At which share of Mg replaced by Ba does MgS (rock salt) reach a shear modulus of 25.7 GPa, within 0.5 GPa? This is answered with PBEsol calculations in VASP 6.6.1. Only the settings 0, 25, 50, 75 and 100 % are available for calculation.

The first run, at 0 %, gives 55.2 GPa. A value that is too high at the end of the range leaves only one direction open. This was the case for the first run. The next run used 25 %. The calculation gave 37.3 GPa. A linear estimate from the last two runs places the target near 41 %. The run at 50 %, the nearest available setting, gives 30.3 GPa.

A straight line through the last two runs reaches the target at about 66 %. The nearest available setting is 75 %, which gives 27.2 GPa. The change was in the right direction but too small. A run further on, at 100 %, gives 26.0 GPa. At 100 %, the result of 26.0 GPa meets the target. This required five runs.

The runs described above are summarized below in the order in which they were performed.

\begin{tabular}{lr}
\hline
share replaced (\%) & shear modulus (GPa) \\
\hline
0 & 55.2 \\
25 & 37.3 \\
50 & 30.3 \\
75 & 27.2 \\
100 & 26.0 \\
\hline
\end{tabular}